**Finding a crystal with a chosen density among crystals of space group I4/mmm**

The task is to find, among 11 crystals of space group I4/mmm, one with a density of 5.0 g/cm³ (within 0.2 g/cm³). Candidates are calculated one by one using PW91 in GPAW.

Already known for all candidates is the mean atomic mass, listed below.

```
candidate  mean atomic mass (u)
Bi2TeO2                  115.51
VAl3                      32.97
NbNi3                     67.25
Li3Pd                     31.81
Sn                       118.71
Li3Ag                     32.17
VNi3                      56.76
Li3In                     33.91
Si2Sn                     58.29
K2PdF4                    37.23
TaAl3                     65.47
```

In earlier results for crystals of space group I4/mmm, the density was mostly higher where the mean atomic mass was higher. This helps decide which candidate to try. Candidate one is Li3In, which gives 3.0 g/cm³. That is below the target. A crystal with a higher mean atomic mass should help, so Si2Sn (58.29 u) is next, giving 4.9 g/cm³. That matches 5.0 g/cm³ within the tolerance, so this is our crystal.